To find which of 11 crystals of space group R32 reaches a formation energy of −1.6148 eV/atom to within 0.1000 eV/atom, candidates were calculated in turn using PBE as implemented in VASP 6.6.1.

The table below lists the candidates together with their volume per atom, taken from earlier calculations.

| candidate | volume per atom (Å³) |
|---|---|
| Mg2Zn | 19.802 |
| Zn5Ge | 17.129 |
| Ru11Mo | 13.920 |
| BaZrAl2O6 | 11.213 |
| LaAl2BiO6 | 11.115 |
| SiPbO3 | 12.076 |
| LuGaO3 | 11.883 |
| LaAl2SbO6 | 10.967 |
| ZnGeO3 | 10.248 |
| MgSiO3 | 8.924 |
| LaAl2AsO6 | 10.670 |

Among crystals of space group R32, a larger volume per atom has in earlier results mostly gone with a higher formation energy, which served as a guide in choosing the next candidate.

1. The search begins with MgSiO3, which gives −2.6151 eV/atom.
2. Too low a value calls for a larger volume per atom, so BaZrAl2O6, with 11.213 Å³, follows and gives −2.8568 eV/atom.
3. For BaZrAl2O6, the value went in the opposite direction to that expected, so the volume per atom alone does not determine the outcome. Since the value falls short of the target, the next candidate is Ru11Mo, whose volume per atom is larger at 13.920 Å³. Its result is −0.0135 eV/atom.
4. From the last two results, a linear estimate points to a volume per atom of about 12.395 Å³. Among the crystals not yet calculated, SiPbO3 lies nearest, at 12.076 Å³, and gives −1.5973 eV/atom.

Its result meets the target of −1.6148 eV/atom within the tolerance, which identifies it as the crystal sought.